Which share of As replaced by Sb brings the longitudinal speed of sound of InAs (zinc blende) to a set value?

You vary the share of As replaced by Sb for InAs (zinc blende) until its longitudinal speed of sound comes to 3.965 km/s within 0.030 km/s. The calculations run in UPET with PET-OMat-S. Only the settings 0, 25, 50, 75 and 100 % are available for runs.

You start at 50 % and obtain 3.664 km/s. Too low, and with only one point you cannot tell the direction. The next run, at 100 %, gives 3.320 km/s. From a linear estimate, the target lies at about 6 %. You run the nearest setting, 0 %, which gives 3.974 km/s. That meets the target within the tolerance. The search ends here, after three runs.